Which of these 10 crystals of space group I-4m2 that contain phosphorus has a bulk modulus of 84 GPa? We accept anything within 2 GPa and check candidates one by one with r2SCAN calculations in VASP.

Each candidate's volume per atom is already known from earlier calculations, and the table collects them:

\begin{tabular}{lr}
\hline
candidate & volume per atom (Å³) \\
\hline
In3AsP2 & 26.623 \\
Al2GaP3 & 20.410 \\
GaB2PN2 & 9.643 \\
Al3P2N & 16.452 \\
Al2BAsP2 & 18.075 \\
K5SrCaP3 & 32.440 \\
AlGa2P3 & 20.319 \\
AlIn2AsP2 & 24.640 \\
AlIn4P5 & 24.569 \\
Ga3AsP2 & 21.049 \\
\hline
\end{tabular}

For crystals of space group I-4m2 that contain phosphorus, earlier results suggest that a larger volume per atom mostly goes with a lower bulk modulus. That tells us which candidate to try.

Starting with In3AsP2, the bulk modulus is 65 GPa. As the result falls short of the target, AlIn4P5, with a smaller volume per atom of 24.569 Å³, is calculated next and gives 72 GPa. A straight line through the two latest results crosses the target at a volume per atom of about 21.048 Å³. So we pick Ga3AsP2, with 21.049 Å³, and get 84 GPa. That settles it: this is the crystal we were looking for, found after three runs.